I want the biaxial strain in the (001) plane at which FeNiRu2 (C2/m) has a Fermi velocity of 3.42 ×10⁵ m/s, to within 0.01 ×10⁵ m/s. The runs are PBEsol calculations in VASP 6.6.1. The settings available to me are -2.4, -1.2, 0, +1.2 and +2.4 %, and no others.

Starting point: 0 %, giving 3.45 ×10⁵ m/s.

Too high, and the direction is unknown after one run. Second run at +1.2 %: 3.42 ×10⁵ m/s. That is within the tolerance, so I stop here after two runs.